Among 13 crystals of space group I2_12_12_1 that contain phosphorus, a crystal with a band gap of 1.492 eV (tolerance 0.060 eV) is sought. Each candidate is calculated separately with PBE in VASP.

The mean atomic mass of each candidate is already known and is listed below.

\begin{tabular}{lr}
\hline
candidate & mean atomic mass (u) \\
\hline
Al4AsP3 & 34 \\
ZnPbAsP & 95 \\
AlGaSbP & 62 \\
AlGaPN & 35 \\
ZnSiAsP & 50 \\
GaBP2 & 36 \\
InCuPI & 84 \\
AlGaAsP & 51 \\
ZnGeAsP & 61 \\
Zn3Sn2PbAs5P & 87 \\
AlInAsP & 62 \\
ZnSnAsP & 72 \\
GaCuPCl & 50 \\
\hline
\end{tabular}

The choice is guided by earlier results for crystals of space group I2_12_12_1 that contain phosphorus: in these, the band gap is mostly smaller where the mean atomic mass is higher.

The first candidate is Zn3Sn2PbAs5P. Its band gap is 0.000 eV.

The value is too low. GaBP2, with its lower mean atomic mass of 36 u, is calculated next and yields 0.912 eV.

To raise the result, Al4AsP3 is chosen, whose mean atomic mass is lower (34 u). Its value is 1.534 eV.

The result agrees with the target of 1.492 eV within the tolerance. This crystal is therefore the one sought, found after three runs.